**The maximum zone-centre phonon frequency without LO shift of crystals of three elements and the search for a target value**

Among 10 crystals of three elements, one with a maximum zone-centre phonon frequency without LO shift of 803.14 cm⁻¹ (tolerance 20.00 cm⁻¹) is sought. Each candidate is calculated in turn with vdW-DF-cx in SIESTA.

Already available for all candidates is the mean atomic mass:

```
candidate	structure	mean atomic mass (u)
ZnSiN2	P-6m2	30.4
InCuO2	P6_3/mmc	52.6
GaInS2	R3m	62.2
ZrHf2S6	R-3	71.2
Ti3InN	Pm-3m	54.5
Sr2PH	P3m1	51.8
GeSnS2	Cmc2_1	63.9
KPbCl3	cubic perovskite	70.5
MgZnSe2	P3m1	61.9
InB3Sb4	P-43m	79.3
```

Earlier results for crystals of three elements show that those with a higher mean atomic mass mostly have a lower maximum zone-centre phonon frequency without LO shift. This guides the choice.

1. InCuO2 comes first and yields 694.05 cm⁻¹.
2. Too low, hence Sr2PH, with mean atomic mass 51.8 u, which is lower. It gives 805.61 cm⁻¹.

This crystal is therefore the answer, found after two runs.